I wanted to find the thickness of a hydrogen-capped film with (10-10) faces at which the electron affinity of SiGe (wurtzite) reaches 3.677 eV, within 0.008 eV, using LDA calculations in SIESTA. The crystal structures were relaxed beforehand with r2SCAN. My runs are restricted to a fixed set of settings, namely 6.8, 10.2, 13.6 and 16.9 Å.

The first run, at 10.2 Å, gave 3.639 eV.

The value is below the target. To find the direction, I tried 6.8 Å, which gave 3.562 eV.

Wrong direction. The run at 16.9 Å, on the other side, gave 3.715 eV.

With the target between 10.2 Å and 16.9 Å, the next run was at 13.6 Å. The result was 3.681 eV.

The result lies within the tolerance of the target, so no further runs are needed.